Finding the strain along [001] under uniaxial stress at which MgZnO2 (Pmn2_1) reaches a target volume per atom

I search for the strain along [001] under uniaxial stress that brings the volume per atom of MgZnO2 (Pmn2_1) to 12.419 Å³ ± 0.010 Å³, calculating with PBE in GPAW 26.7.0. Available settings: -1.5, 0, +1.5 and +3 %. Calculations at other settings are not possible.

I start at 0 % and obtain 12.265 Å³. The value so far is too low. Since stretching a crystal usually gives it more volume, I moved to +1.5 %, which gives 12.338 Å³. Fitting a straight line to the last two runs, I expect the target near +3.2 %. The run at +3 %, the nearest option, gives 12.415 Å³. It matches the target of 12.419 Å³ within the tolerance. Search complete.